## Setting the ionisation energy of GeSe (single layer) through the biaxial strain in its plane

For GeSe (single layer), I look for the biaxial strain in its plane at which the ionisation energy comes to 4.42 eV, within 0.02 eV, using PBE in GPAW. For the structures, I rely on relaxations done with PBEsol before the present calculations. The available runs cover 0, +0.8, +1.6 and +3.2 %, with nothing in between.

My first run is at 0 %. It gives 4.28 eV. A value below the target came from the very first run, which used an extreme setting. Only the settings on the opposite side are left, and +1.6 % is tried next, giving 4.54 eV.

A straight line through the last two runs reaches the target at about +0.86 %. The nearest setting available is +0.8 %, and it gives 4.42 eV. That is within the tolerance, and the search stops here.